## Tuning the ionisation energy of AlGaPN (P3m1) through the thickness of a film with (11-20) faces

The question for AlGaPN (P3m1) is this: at which thickness of a film with (11-20) faces does its ionisation energy come to 5.42 eV, within 0.03 eV? Calculations with LDA in CP2K 2026.2 will tell us. All crystal structures had first been relaxed with PBEsol, and the calculations were then carried out on those structures. Here the choice is limited: a run can be performed at 3.5, 5.2, 7 and 8.7 Å, and at no other setting.

Our first run is made at 8.7 Å and returns 5.15 eV. The first run was made at one end of the range of settings, and its value came out too low. Only settings on one side of it are left to try, so we turn next to 7 Å, which gives 5.41 eV. That falls within the tolerance, so no further runs are needed, and the search is complete after two runs.